The question was at which thickness of a film with (001) faces the net spin moment per atom of Fe (bcc) would come to 2.832 μB, with a tolerance of 0.007 μB. Calculations with PBEsol in SIESTA 5.4.2 were used to answer it. The calculations started from crystal structures that had been relaxed with PBE. Calculations were possible only at 4.3, 5.7, 7.1 and 8.5 Å, so the search was restricted to these settings.

The search began with a run at 5.7 Å and a result of 2.784 μB.
The value was below the target. Since a single run gave no direction, we tried 4.3 Å next, which gave 2.835 μB.
The value fell within the tolerance around the target of 2.832 μB, which ended the search.